Search among films that contain carbon for a target work function

This search looked for a work function of 4.724 eV, within 0.080 eV, among 9 films that contain carbon. The work function was computed candidate by candidate with PBEsol in CP2K 2026.2.

The mean nearest-neighbour distance of each candidate was known from earlier calculations and is listed below.

| candidate | crystal structure | film | mean nearest-neighbour distance (Å) |
|---|---|---|---|
| Si3Ge4Sn2C(010) | Imm2 | 4.0 Å | 2.443 |
| HfTi2CN2(010) | Immm | 4.4 Å | 2.106 |
| Si2GeC(11-20) | R3m | 5.1 Å | 2.006 |
| Ta2NbC3(001) | Immm | 14.3 Å | 2.170 |
| CN(010) | – | 11 Å, C at the surface | 1.413 |
| LaYC(11-20) | – | 7 Å, La at the surface | 2.352 |
| NbVCO(11-20) | R3m | 7.6 Å | 1.995 |
| SiC3N4(010) | – | 11 Å, Si at the surface | 1.459 |
| GeC3N4(010) | – | 11 Å, Ge at the surface | 1.500 |

Earlier data on films that contain carbon linked a larger mean nearest-neighbour distance with a smaller work function in most cases. This relation, limited to films that contain carbon, directed the search. First, SiC3N4(010) was calculated. Its work function came out as 5.436 eV. Since the value exceeded the target, GeC3N4(010) was chosen for its larger mean nearest-neighbour distance of 1.500 Å. Its result was 4.693 eV. It matched 4.724 eV within the tolerance, which identified it as the crystal looked for. The search took two runs.